For GaIn5N6 (P3m1), the density is to be brought to 6.542 g/cm³, within 0.008 g/cm³, by choice of strain along [0001] under uniaxial stress. Each run is a calculation with SevenNet-0 in SevenNet. The calculations are restricted to the settings -2.4, -1.2, 0, +1.2 and +2.4 %.

At 0 %, the first run yields 6.559 g/cm³.

The last result is too high, and stretching a crystal usually lowers its density. Accordingly, +1.2 % is tried next. It yields 6.521 g/cm³. No setting meets the tolerance. The target 6.542 g/cm³ lies between the results for 0 % and +1.2 %, which are neighbours, but neither result is close enough. The closest is 0 %, with 6.559 g/cm³. A straight line between the two results reaches the target at about +0.5 %.